Using the unnamed code with r2SCAN, we search for the pressure at which the basal-plane Drude plasma energy of Sb (R-3m) comes to 2.93 eV within 0.02 eV. The geometries were taken from an earlier relaxation carried out with PBEsol. We can run calculations at 0, 0.5, 1 and 2 GPa, and at no other settings.

Our first run is at 0 GPa and gives 2.75 eV. Next came 1 GPa, which gave 2.94 eV. It was chosen because the first run, made at the outermost setting, had produced a value that was too low, leaving only the settings on one side. That is within the tolerance, so the search stops here. An interpolation between the runs places the exact value of 2.93 eV at roughly 0.947 GPa.